Calculations with r2SCAN+rVV10 in the unnamed code, made for one candidate at a time, are used to identify which of 13 silicon-doped crystals has a substitution energy of 2.843 eV, within 0.200 eV.

Earlier calculations give the change in volume per atom of each candidate, as listed below.

| candidate | crystal structure | defect | change in volume (%) |
|---|---|---|---|
| GaInSbAs | Pmm2 | Si-doped, cell of 32 atoms | 0.201 |
| GaAlAs2 | Cm | Si-doped, cell of 36 atoms | −0.309 |
| ZnAg2GeTe4 | I-4 | Si-doped, cell of 32 atoms | −0.519 |
| CdS | zinc blende | Si-doped, cell of 32 atoms | 0.243 |
| BaO2 | I4/mmm | Si-doped, cell of 24 atoms | 6.733 |
| ZnSe | wurtzite | Si-doped, cell of 36 atoms | 1.539 |
| Cu2ZnSnSe4 | I-42m | Si-doped, cell of 32 atoms | −0.483 |
| Fe | bcc | Si-doped, cell of 32 atoms | −0.991 |
| LiNbO3 | R3c | Si-doped, cell of 40 atoms | −0.428 |
| Al6Ni2CuPt | P3m1 | Si-doped, cell of 30 atoms | −0.694 |
| SrTiO3 | cubic perovskite | Si-doped, cell of 40 atoms | 4.838 |
| Al2PbO4 | Ama2 | Si-doped, cell of 42 atoms | −0.582 |
| SnSe2 | CdI2 type | Si-doped, cell of 27 atoms | −2.515 |

Earlier results for silicon-doped crystals show that those with a larger change in volume per atom mostly have a higher substitution energy, and this guides the choice.

The first candidate is Si-doped GaInSbAs, with a calculated substitution energy of 1.303 eV. Because the last result is too low, Si-doped ZnSe is chosen next for its larger change in volume per atom, 1.539 %. It yields 3.174 eV. From a straight line through the two latest points, a change in volume per atom of about 1.302 % is expected to meet the target. Next comes Si-doped CdS, whose change in volume per atom of 0.243 % is the closest available, with a result of 2.793 eV. In total three runs were needed to find the crystal that was looked for.